Task: among 15 crystals of space group P2/m, identify one whose density is 3.1 g/cm³ to within 0.3 g/cm³. The density is obtained with WC calculations in SIESTA, one crystal at a time. The table gives the known mean atomic mass of each candidate.

| candidate | mean atomic mass (u) |
|---|---|
| Cu7AgO4 | 51.39 |
| HfNb2N3 | 67.72 |
| ZrMo3N4 | 54.39 |
| NiRu2Mo | 89.20 |
| BaCaSi4 | 48.29 |
| HfNb2MoN4 | 64.53 |
| InCdS2Cl | 65.36 |
| BaNaSi4 | 45.44 |
| CaGa2C2 | 40.71 |
| ZrNb2MoN4 | 53.63 |
| Zr2HfN3 | 67.16 |
| CaIn2C2 | 58.75 |
| ZrNb7N8 | 53.35 |
| Cu7AuO4 | 58.82 |
| BaLaSi4 | 64.76 |

For crystals of space group P2/m, earlier results show the density is mostly higher where the mean atomic mass is higher. That points the way.

Candidate 1 is InCdS2Cl, with a density of 4.6 g/cm³. Too high, so CaIn2C2 is tried next, with its lower mean atomic mass of 58.75 u. Result: 5.4 g/cm³. Against expectation, CaIn2C2 moved away from the target. The mean atomic mass is therefore not decisive on its own. The search continues. Since the value exceeds the target, we choose a lower mean atomic mass: BaCaSi4 (48.29 u), which gives 3.5 g/cm³. A straight line through the last two results puts the target at a mean atomic mass of about 46.09 u. Of those left, BaNaSi4 is nearest (45.44 u) and gives 3.2 g/cm³. The result agrees with the target of 3.1 g/cm³ within the tolerance, so this is the crystal sought.